We want the biaxial strain in the (010) plane that brings the effective hole mass of W3MoS8 (Imm2) to 0.809 mₑ, give or take 0.008 mₑ. Calculations with PBE+D3(BJ), run in VASP, are used to find it. Only -3, -2, -1 and 0 % are on offer as run settings.

We begin at 0 %, which gives 0.661 mₑ. Value too low on the first run, at the limit of the range. With only one side left to try, -1 % is the obvious next step. It returns 0.703 mₑ. A straight line through the last two runs reaches the target at about -3.5 %. The nearest setting available is -3 %, which gives 0.811 mₑ. This meets the target of 0.809 mₑ to within the tolerance, and the search ends.